Which of 12 crystals of three elements has a heat capacity at 300 K of 18.60 J/(K·mol of atoms), within 0.10 J/(K·mol of atoms)? Calculations with PBEsol in VASP 6.6.1 are run for one candidate at a time. Earlier calculations give the mean nearest-neighbour distance of each candidate. The values are listed below.

```
candidate,structure,mean nearest-neighbour distance (Å)
In3AsP2,Imm2,2.5589
K4IBr3,Pm-3m,3.3467
Li2AuGe,F-43m,2.6609
RbInTe2,I4/mcm,3.0393
Al3Sb2P,Imm2,2.4749
AlIn4P5,I-4m2,2.4950
In4Sb3As,P-43m,2.7310
La3InN,Pm-3m,2.7416
Al3Ga5Au4,P-43m,2.6025
TaNb3C4,Pm-3m,2.2233
Mg3ZnTe4,P-43m,2.7022
ZrMoSi,Pnma,2.5848
```

Among crystals of three elements, the mean nearest-neighbour distance and the heat capacity at 300 K mostly rise together, according to earlier results. The search uses this relation.

The calculation begins with La3InN and yields 24.36 J/(K·mol of atoms). The target lies below this value. The next crystal should have a smaller mean nearest-neighbour distance, and TaNb3C4, at 2.2233 Å, is chosen. Its result is 18.60 J/(K·mol of atoms). It meets the target of 18.60 J/(K·mol of atoms) within the tolerance. The search ends after two runs.